**Which of the crystals of space group Pnma has the wanted effective electron mass**

The task was to find a crystal with an effective electron mass of 0.26 mₑ, within 0.01 mₑ, among 8 crystals of space group Pnma. Calculations used LDA in GPAW 26.7.0, one crystal after another. Before these calculations, the structures were relaxed with r2SCAN+D3(BJ). Each candidate had a band gap from previous calculations. These values are listed below.

```
candidate  band gap (eV)
BiSBr              1.800
In2SeS             0.429
HgSe               0.742
BiTeBr             1.115
SbSCl              1.496
HgS                1.232
SbSI               1.490
SbSBr              1.563
```

The choice followed earlier results for crystals of space group Pnma. In these, the effective electron mass was mostly larger where the band gap was larger.

We started with SbSI. It gave 0.33 mₑ. This was too high. We picked HgS, with a smaller band gap of 1.232 eV. The result was 0.32 mₑ. Too high. The next candidate needed a smaller band gap. BiTeBr had 1.115 eV and gave 0.25 mₑ. This crystal met the target of 0.26 mₑ. The search ended.